## Which of the films that contain silicon has the wanted work function?

Out of 12 films that contain silicon, we wanted the one whose work function is 4.9 eV, give or take 0.1 eV. Each candidate was calculated in turn with PBEsol, using VASP. The table below lists the mean nearest-neighbour distance for each candidate, as known from earlier calculations.

| candidate | crystal structure | film | mean nearest-neighbour distance (Å) |
|---|---|---|---|
| NiPdSiGe(100) | Pmn2_1 | 10.0 Å | 2.3340 |
| HfPtSi2(010) | Pmc2_1 | 20.4 Å | 2.5331 |
| ZrCuSiP(100) | P4/nmm | 3.6 Å | 2.3641 |
| TaNbW2Si8(010) | Cmm2 | 12.0 Å | 2.5460 |
| NiPtSi2(010) | Pmc2_1 | 5.8 Å | 2.3009 |
| TaSiGe(0001) | P3_212 | 8.9 Å | 2.5907 |
| BaSi2(11-20) | P6/mmm | 16.4 Å | 2.7132 |
| TaPtSi2(100) | Pmn2_1 | 3.5 Å | 2.4019 |
| Si7C(100) | C2/m | 11.2 Å | 2.0855 |
| CoRuSi2(001) | P2_1 | 4.6 Å | 2.3327 |
| ZrIr2MoSi2(010) | Pmc2_1 | 7.2 Å | 2.4594 |
| Nb2W3Si10(110) | – | 11 Å, Nb at the surface | 2.5791 |

The choice is guided by earlier results for films that contain silicon: in those, a larger mean nearest-neighbour distance mostly came with a smaller work function.

The first candidate is CoRuSi2(001), and its work function comes out at 4.7 eV.

Too low, so the next choice is a crystal whose mean nearest-neighbour distance is smaller. That is NiPtSi2(010), at 2.3009 Å, and it comes out at 4.8 eV.

That is close enough to 4.9 eV, so the search stops with this crystal.